Candidate crystals that contain hafnium for a prescribed mean nearest-neighbour distance

Among 14 crystals that contain hafnium, the aim is to find one with a mean nearest-neighbour distance of 2.5444 Å, within 0.0200 Å. The mean nearest-neighbour distance is calculated with PBEsol in VASP, one candidate at a time.

The mean atomic mass is already known for every candidate. The table below lists it.

```
candidate             mean atomic mass (u)
HfWSi4 (P2/c)                         79.1
HfTiTaCo9 (P4mm)                      78.1
Hf6Ta (I4/mmm)                       178.8
Zr2HfSnO8 (I-4)                       50.6
Sr2HfRuO6 (I4/m)                      55.1
Hf3TiAlSi3 (Pm)                       86.8
Sr2ZrHfO6 (P4/mmm)                    54.1
Hf4Co4Si7 (I4/mmm)                    76.4
HfTi2VO8 (P-4m2)                      37.8
SrHf2PbO6 (P4_2/mcm)                  74.8
HfTiN2 (P2/m)                         63.6
Zr2Hf2AsC3 (R-3m)                     81.3
HfTi3Si4 (Pmmn)                       54.3
Hf2NbC3 (I4/mmm)                      81.0
```

Earlier work on crystals that contain hafnium links the mean atomic mass to the mean nearest-neighbour distance. Where the mean atomic mass is higher, the mean nearest-neighbour distance is mostly larger as well. This guides the selection. The search starts with Hf2NbC3, which gives 2.2473 Å. The target lies above this value. The next crystal should have a higher mean atomic mass, and Hf3TiAlSi3, at 86.8 u, is chosen. Its result is 2.5493 Å. With this result the sought crystal is found. The search is complete.